# WMoO6 (single layer): finding the biaxial strain in its plane that gives a target mean nearest-neighbour distance

The aim was a mean nearest-neighbour distance of 1.7919 Å for WMoO6 (single layer), within 0.0010 Å, by varying the biaxial strain in its plane. Calculations used PBE in GPAW. Only -2, -1, 0, +1 and +2 % are available as settings for the runs.

A first calculation at 0 % yields 1.8027 Å. It is known that stretching a crystal usually moves its atoms apart. The result so far was too high, so the next setting was −1 %. This gave 1.7966 Å. A straight line through the last two runs points to about −1.8 %. The run at −2 %, the nearest setting, gives 1.7912 Å. The search stops here, since the result matches 1.7919 Å within the tolerance.